Which biaxial strain in the (110) plane gives GaAlN2 (P-4m2) a volume per atom of 11.356 Å³, within 0.020 Å³? Calculations with PBE+D3(BJ) in GPAW will tell us. Here the choice is fixed in advance: a run is possible at -1.5, 0, +1.5 and +3 % and at no other setting.

First we try -1.5 %, which gives 11.066 Å³.

With the value too low, and given that stretching a crystal usually gives it more volume, the next setting to try is +1.5 %. It gives 11.362 Å³. Close enough to 11.356 Å³, and the search ends after two runs.